To identify a crystal with a band gap of 0.92 eV (tolerance 0.10 eV) among 9 crystals of space group Pm that contain nitrogen, LDA calculations were run in GPAW for one candidate at a time. Prior to these calculations, the structures were relaxed with PBEsol. The following table gives the mean atomic mass of each candidate, which was available beforehand.

| candidate | mean atomic mass (u) |
|---|---|
| Sc4GaInN6 | 37 |
| Ga2SbN | 69 |
| Al2GaInN4 | 37 |
| Si4GePbN8 | 36 |
| SiGe5N8 | 36 |
| YSc4InN6 | 39 |
| Ga2PN | 46 |
| HfSi5N8 | 31 |
| BaPbC2S2N2Cl2 | 53 |

For crystals of space group Pm that contain nitrogen, previous results indicated that a higher mean atomic mass was mostly accompanied by a smaller band gap. This trend was used to choose the next candidate.

The search began with Ga2PN, which gave 0.00 eV.

The next candidate, SiGe5N8, was chosen for its lower mean atomic mass of 36 u, because the previous value was too low. It gave 2.54 eV.

From the last two results, a straight line indicated a mean atomic mass of about 42 u. Of the crystals not yet calculated, YSc4InN6 (39 u) was closest and gave 0.45 eV.

The result was too low, so a crystal with a lower mean atomic mass was chosen next: Sc4GaInN6, with a mean atomic mass of 37 u. It gave 0.97 eV.

This value agreed with the target of 0.92 eV within the tolerance, and the crystal was taken as the one sought.